### Search over the biaxial strain in the (001) plane for a desired minimum direct gap of HfTiO4 (I-4m2)

This search looks for the biaxial strain in the (001) plane that brings the minimum direct gap of HfTiO4 (I-4m2) to 2.885 eV, with a tolerance of 0.006 eV, using LDA+U calculations run in SIESTA 5.4.2. We were able to run the calculations at -1, 0, +1 and +2 %, and at no other settings.

Starting at 0 %, we obtain 2.830 eV.

The first value is too low. A run at -1 % is needed to establish the direction, and it gives 2.885 eV. The result is close enough to the target of 2.885 eV, and the search stops after two runs.